Screening crystals that contain magnesium by formation energy

The question was which of 13 crystals that contain magnesium has a formation energy of -0.94 eV/atom, within 0.09 eV/atom. The formation energy had to be calculated with PBE in VASP 6.6.1 for one candidate at a time. For each candidate, the mean nearest-neighbour distance has been calculated previously and is given in the following table.

```
candidate       structure  mean nearest-neighbour distance (Å)
MgFe2O4          I4_1/amd                                2.005
MgV2O4               Imma                                1.941
Mg2AsCl               R3m                                2.550
Mg2Zr3O8           P6_3mc                                2.075
LiMg3Ag4            Im-3m                                2.861
CaMg2Al2               Cm                                2.844
MgZnO2              P-6m2                                2.027
MgTiCu2O4            C2/m                                1.889
CsRbMg2Br6          P-6m2                                2.927
MgSnBi2               R3m                                2.902
Mg5Zn3Se8             R3m                                2.726
Mg2ZnCd2Hg3Te8         Cm                                2.796
Mg3Cd3Se4S2            Cm                                2.542
```

To choose the next candidate, I relied on earlier results for crystals that contain magnesium: those with a larger mean nearest-neighbour distance mostly show a higher formation energy.

Starting with Mg2ZnCd2Hg3Te8, I obtained a formation energy of -0.44 eV/atom. That is too high, so I took a crystal with a smaller mean nearest-neighbour distance next: Mg2AsCl, with a mean nearest-neighbour distance of 2.550 Å. It gave -0.82 eV/atom. From a linear estimate through the last two results, a mean nearest-neighbour distance of about 2.472 Å would be needed. The nearest candidate left was Mg3Cd3Se4S2, at 2.542 Å, giving -0.96 eV/atom. This crystal is therefore the one sought, found after three runs.